Among 11 crystals that contain zirconium, the aim was to find one with a band gap of 5.877 eV within 0.200 eV. The band gap was calculated for one candidate at a time with HSE06 in VASP. These calculations were performed on structures previously relaxed with PBEsol. The search was guided by the known mean atomic mass of each candidate, given in the table below.

| candidate | mean atomic mass (u) |
|---|---|
| Zr2SiGeO8 (Pm) | 34 |
| Zr3HfO8 (C222) | 48 |
| Zr3SiO8 (Cmmm) | 36 |
| ZrO2 (Pnma) | 41 |
| ZrHf2TiO8 (I-4) | 52 |
| Zr2HfTiS8 (C222) | 55 |
| PbZrO3 (cubic perovskite) | 69 |
| Zr6HfRuN8 (P2/m) | 59 |
| Zr3HfO8 (Cm) | 48 |
| BaSrZr2O6 (Amm2) | 50 |
| ZrTiPb2O6 (P2_1/c) | 65 |

Candidates were selected using the trend found earlier for crystals that contain zirconium: a higher mean atomic mass mostly came with a smaller band gap. For ZrHf2TiO8, the first crystal calculated, the result was 5.061 eV. The value was below the target. A crystal with a lower mean atomic mass, Zr3HfO8 (C222) at 48 u, was calculated next and yielded 5.689 eV. This crystal met the requirement, and the search ended after two runs.